## Setting the density of KInPd (half-Heusler) through the pressure

We search for the pressure that brings the density of KInPd (half-Heusler) to 5.473 g/cm³ ± 0.030 g/cm³. All runs use CHGNet 0.3.0 in the chgnet package. Only the settings 0, 1.5, 3 and 4.5 GPa can be used.

The search begins at 0 GPa, which gives 5.089 g/cm³. The value so far is too low. Since pressure raises the density, the next setting is 3 GPa. It gives 5.473 g/cm³. This lies within the tolerance. The search stops here, after two runs.